For SiC (zinc blende), the Young's modulus is to be brought to 406.3 GPa, within 4.0 GPa, by choosing the share of Si replaced by Ge. Calculations with PBE in GPAW 26.7.0 at different settings settle the question. Here the available settings are 0, 25, 50, 75 and 100 %, and results exist for no others.

The first run, at 75 %, gives 362.5 GPa.

This is too low, and with a single run it is not clear which way to go, so a second run is made at 25 %. It gives 406.0 GPa. Since this lies within the tolerance of the target value, we stop here, having made two runs in total.